Finding a crystal with a chosen Fermi velocity among crystals that contain bismuth

This part records a search among 10 crystals that contain bismuth for a Fermi velocity of 3.738 ×10⁵ m/s, within 0.200 ×10⁵ m/s. Each candidate was calculated on its own with PBE in Quantum ESPRESSO 7.5.

Earlier calculations give the mean nearest-neighbour distance for all candidates. I list them below.

```
candidate  structure  mean nearest-neighbour distance (Å)
PdPtBiSb        P3m1                                 2.79
LiPd2Bi      Heusler                                 2.84
AuBi2         P6/mmm                                 3.16
GaBi       NiAs type                                 3.02
CuBiS2        P4/mmm                                 2.70
ScBi       rock salt                                 3.01
AuPd2Bi      Heusler                                 2.90
GaInBiP         P3m1                                 2.63
AuBi2       fluorite                                 3.06
Zn2PbBi           Pm                                 2.83
```

The choice of candidates follows earlier results for crystals that contain bismuth: there, those whose mean nearest-neighbour distance is larger mostly have a Fermi velocity that is higher as well.

I started with AuBi2 (fluorite), whose Fermi velocity came out as 12.466 ×10⁵ m/s.

The result was above the target, so the next run was GaInBiP, with its smaller mean nearest-neighbour distance of 2.63 Å. It gave 3.706 ×10⁵ m/s.

The value is close enough to 3.738 ×10⁵ m/s, so this crystal is the one I wanted, found after two runs.